Take MgZn3O4 (Cm). Which strain along [001] under uniaxial stress gives it a transverse strain of −0.35 %, to within 0.04 %? We'll find out by running PBEsol in VASP. The choices are -1, -0.5, +0.5 and +1 %. Those are the only settings we can run.

First run: −1 %. Result: 0.36 %. Right now we are too high. Here is the physics: a crystal that is stretched in one direction usually shrinks across it. That points to −0.5 %. The result is 0.18 %. The straight line through the last two results reaches the target near +0.97 %. So next is +1 %, the closest we have. That gives −0.36 %. Close enough to −0.35 %. We can stop.